Using r2SCAN in the unnamed code, I looked for the share of Ge replaced by Sn that brings the density of SiGe3 (P-4m2) to 5.12 g/cm³, to within 0.02 g/cm³. I should say that runs are possible at 0, 33.3, 50, 83.3 and 100 % and at nothing in between.

The first setting tried was 83.3 %, and it gave 5.09 g/cm³. That is too low, and from one run alone it isn't clear which way to go, so the second run was at 100 %. It gave 5.13 g/cm³.

This result is close enough to 5.12 g/cm³, so no further runs are needed. The search took two runs in total. Between the runs, an interpolation puts exactly 5.12 g/cm³ at about 95.8 %.